Tuning the band gap of Ga6As5P (Cm) by biaxial strain in the (001) plane

To pin down the biaxial strain in the (001) plane at which Ga6As5P (Cm) had a band gap of 0.611 eV, within 0.007 eV, a series of revPBE runs was made in Quantum ESPRESSO 7.5. Before these calculations, the crystal structures had been relaxed with PBE. Only a fixed set of settings was available for the simulations: -2.25, -1.5, -0.75 and 0 %.

The initial run was made at -0.75 % and gave 0.524 eV. The value was below the target, but one run gave no direction, so the next was made at -2.25 %, giving 0.610 eV. This matched 0.611 eV closely enough, and the search was complete.